Screening crystals that contain selenium by band gap

The task is to find which of 16 crystals that contain selenium has a band gap of 0.72 eV, within 0.10 eV. The band gap is calculated for one candidate at a time, with r2SCAN+D3(BJ)-ATM in the unnamed code.

The mean atomic mass of every candidate is already known. It is listed below.

```
candidate   structure  mean atomic mass (u)
Mg2SeS          P-4m2                 39.91
W2SeS3           C2/m                 90.47
In4GeSb2Se      I-42m                106.80
InSe        rock salt                 96.90
Li2In2SeS3         C2                 52.33
MgCd2SeS2        P3m1                 65.37
Ga2CuPSeS      C222_1                 57.50
SeO3             R-3c                 31.74
AlGaTeSe2         R3m                 76.45
Mg4Se3S         Pm-3m                 45.77
ZrHfSe4          P2/m                 97.60
CuBSe2          I-42d                 58.07
MoTeSe           Pnma                100.84
Hg4Te3Se        P-43m                158.02
RuSe2            Pa-3                 86.34
Ga2Tl2Se3S       P3m1                102.15
```

Earlier results cover crystals that contain selenium. In them, a smaller band gap usually accompanies a higher mean atomic mass. That trend guides which candidate comes next.

1. A first calculation for W2SeS3 gives 1.11 eV.
2. This lies above the target. The search moves to a higher mean atomic mass. The candidate is Ga2Tl2Se3S (102.15 u), and it gives 0.46 eV.
3. A linear estimate from the last two results points to a mean atomic mass near 97.48 u. The closest candidate left is ZrHfSe4, with 97.60 u. Its result is 0.72 eV.

This is the crystal sought. The search is complete.